### Choice of shear strain between [100] and [001] for a target effective electron mass in SiO2 (I-42d)

We look for the shear strain between [100] and [001] at which SiO2 (I-42d) has an effective electron mass of 1.910 mₑ, within 0.050 mₑ. The runs use LDA in GPAW. Before these calculations, the structures were relaxed with HSE06. Admissible settings: 0, +2.25, +4.5 and +6.75 %. No intermediate values can be computed.

At +6.75 %, the first run yields 0.823 mₑ. The first run, made at the end of the available range, gave too low a value. This leaves the settings on one side only. Of these, +4.5 % is next, and it yields 1.005 mₑ.

Right direction, too short a step. The next run, at 0 %, gives 1.878 mₑ. The deviation from the target 1.910 mₑ is within the tolerance. The search ends here.